Screening films with (11-20) faces for net spin moment per atom

The task is to find a crystal with a net spin moment per atom of 0.571 μB, within 0.050 μB, among 9 films with (11-20) faces. The net spin moment per atom of each candidate is computed separately with PBE in VASP. The crystal structures were relaxed beforehand with PBEsol. Values of density of states near the Fermi level for the candidates, known from earlier calculations, are given in the table.

| candidate | crystal structure | film | DOS within 0.2 eV of the Fermi level (states/eV per atom) |
|---|---|---|---|
| ZnCoTe2(11-20) | R3m | 6.2 Å | 0.82 |
| CoCu(11-20) | – | 7 Å, Co at the surface | 1.05 |
| MnNiSb2(11-20) | – | 8 Å, Ni at the surface | 0.77 |
| NiPd(11-20) | R-3m | 4.0 Å | 1.74 |
| FeNi(11-20) | R-3m | 7.4 Å | 1.03 |
| TiMnSb2(11-20) | – | 8 Å, Ti at the surface | 0.82 |
| Co3Ge2(11-20) | P-6m2 | 7.8 Å | 1.03 |
| FeCo(11-20) | R-3m | 7.5 Å | 1.17 |
| KTiSe2(11-20) | R3m | 5.6 Å | 0.35 |

The choice is guided by a trend seen in earlier results for films with (11-20) faces: a higher density of states near the Fermi level mostly comes with a larger net spin moment per atom.

1. Start with TiMnSb2(11-20). The result is 0.941 μB.
2. This result is too high. A crystal with a lower density of states near the Fermi level is tried next. That is MnNiSb2(11-20), with a density of states near the Fermi level of 0.77 states/eV per atom. It gives 0.574 μB.

The condition is satisfied, and the search is complete after two runs.